We look for the biaxial strain in the (10-10) plane that brings the maximum zone-centre phonon frequency without LO shift of AlAgS2 (P3m1) to 446.2 cm⁻¹, with a tolerance of 0.5 cm⁻¹, using HSE06 calculations in the unnamed plane-wave code. The set of available settings is limited to -1, -0.5, 0, +0.5 and +1 %.

A first run at 0 % yields 448.3 cm⁻¹. That value is too high, but a single run does not show in which direction to move. A second run at -1 % gives 453.1 cm⁻¹. A linear estimate from the last two runs puts the target at about +0.44 %. The nearest setting we can use is +0.5 %, giving 446.1 cm⁻¹. This result is close enough to the target, so no further runs are needed.